Target mean nearest-neighbour distance: 3.2379 Å, within 0.0400 Å. Candidates: 12 crystals of three elements. Calculated one by one, r2SCAN, VASP 6.6.1.

Known mean atomic mass for each candidate:

| candidate | mean atomic mass (u) |
|---|---|
| Si5GeSn2 (P3m1) | 56.31 |
| Ca2PBr (P-6m2) | 47.76 |
| BiOF (P4/nmm) | 81.33 |
| RbCdSb (P4/nmm) | 106.55 |
| VAlO4 (Cmcm) | 23.65 |
| InNi2Ge (Heusler) | 76.21 |
| VCo6Ge6 (P6/mmm) | 64.64 |
| Si5SnC6 (Pm) | 27.60 |
| CaIrO3 (Cmcm) | 56.06 |
| HfTi2N3 (P-3m1) | 52.71 |
| Al7CoCu4 (Cmm2) | 41.83 |
| Ga3InP4 (I-42m) | 55.99 |

For crystals of three elements, a higher mean atomic mass mostly goes with a larger mean nearest-neighbour distance. That is from earlier results. We use it to pick the next candidate. First candidate: Ca2PBr. Mean nearest-neighbour distance: 2.8827 Å. Under target, so higher mean atomic mass next. Candidate VCo6Ge6, mean atomic mass 64.64 u. Result: 2.4329 Å. Wrong direction with VCo6Ge6, despite its mean atomic mass. Keep searching. Under target, so higher mean atomic mass next. Candidate RbCdSb, mean atomic mass 106.55 u. Result: 3.2232 Å. This crystal is the one we wanted. Search done after three runs.